Our search covers 12 crystals of two elements. The target is a Debye temperature of 349.8 K with a tolerance of 9.0 K. Each step is one calculation with SevenNet-l3i5 in SevenNet. Before we begin, it helps to see what is known. Earlier calculations give the following mean nearest-neighbour distances for the candidates.

| candidate | structure | mean nearest-neighbour distance (Å) |
|---|---|---|
| Cu2S | Cmcm | 2.2180 |
| GeO2 | P3_221 | 1.7627 |
| Fe4Co3 | R3 | 2.4526 |
| TiZn3 | Cu3Au type | 2.7758 |
| Th3Pb2 | P4/mbm | 3.2733 |
| LiPd | R-3m | 2.6419 |
| ZrPt3 | Cu3Au type | 2.8673 |
| CdS | zinc blende | 2.5723 |
| Th5Sn3 | P6_3/mcm | 3.2256 |
| Si3Sn5 | P3m1 | 2.6509 |
| ZrNi3 | Cu3Au type | 2.6494 |
| TaCo3 | Cu3Au type | 2.5747 |

Among crystals of two elements, a larger mean nearest-neighbour distance has mostly gone with a lower Debye temperature in earlier results. This helps us decide which candidate to try.

1. We begin with Cu2S. Its Debye temperature comes out as 205.7 K.
2. That is too low, so next we pick a crystal with a smaller mean nearest-neighbour distance: GeO2, at 1.7627 Å. It gives 344.1 K.

That value is near enough to the target, and we stop here with this crystal.